**Selection from crystals of three elements by effective hole mass**

The effective hole mass is to be calculated, candidate by candidate, for 15 crystals of three elements until one matches 0.70 mₑ within 0.05 mₑ. All runs use LDA in FLEUR. Before the calculations, each crystal structure was relaxed with PBEsol. The table lists the minimum direct gap for every candidate, taken from previous calculations.

```
candidate,structure,minimum direct gap (eV)
Ca3PN,Pm-3m,0.668
ZrCoSb,half-Heusler,1.767
TiPdGe,half-Heusler,1.507
CdPbTe2,P-4m2,1.084
CaLiP,P-62m,1.229
CsPbF3,cubic perovskite,2.539
Zr2HfO6,P-3m1,3.617
Sr2TiO4,I4/mmm,2.089
CuBS2,I-42d,1.623
Cs3RbCl4,Im-3m,4.734
Cs3RbI4,Im-3m,3.320
ZnSiN2,R-3m,2.741
Zn3SnO4,Cm,1.494
LuNiP,half-Heusler,1.183
CdZnS2,P-4m2,1.241
```

Guided by earlier results for crystals of three elements, in which the effective hole mass is mostly larger where the minimum direct gap is larger, the search proceeds accordingly.

For Cs3RbI4, the first candidate, the effective hole mass comes out as 0.98 mₑ. This is too high, so a crystal with a smaller minimum direct gap follows: CsPbF3, with 2.539 eV. It gives 0.32 mₑ. From a straight line through the latest two points, the target corresponds to a minimum direct gap of about 2.989 eV. We calculate ZnSiN2 (2.741 eV), the closest match, and obtain 0.67 mₑ. The search concludes with this crystal, which matches the target.